### Finding the shear strain between [001] and [110] that gives Mg2ZnO3 (I4/mmm) a chosen minimum direct gap

At what shear strain between [001] and [110] does the minimum direct gap of Mg2ZnO3 (I4/mmm) reach 4.91 eV, to within 0.01 eV? We answer this with HSE06@PBE calculations in GPAW 26.7.0. The geometries used here come from an earlier relaxation with PBEsol. Since calculations could be done at 0, +1.5, +3 and +4.5 % only, the question must be answered among these values.

We begin at 0 % and obtain 5.08 eV. The first run used a setting at the end of the available range, and its result was too high. Only settings on one side therefore remain, and the next to try is +1.5 %, which gives 5.04 eV.

The step helped but was too small, so we continue to +3 % and find 4.98 eV. The linear estimate from the last two runs is about +4.8 %. The nearest setting we can use is +4.5 %, giving 4.91 eV. That settles it: +4.5 % gives 4.91 eV, close enough to 4.91 eV.

The complete sequence of runs is set out in the following table.

```
strain (%)  minimum direct gap (eV)
0                              5.08
1.5                            5.04
3                              4.98
4.5                            4.91
```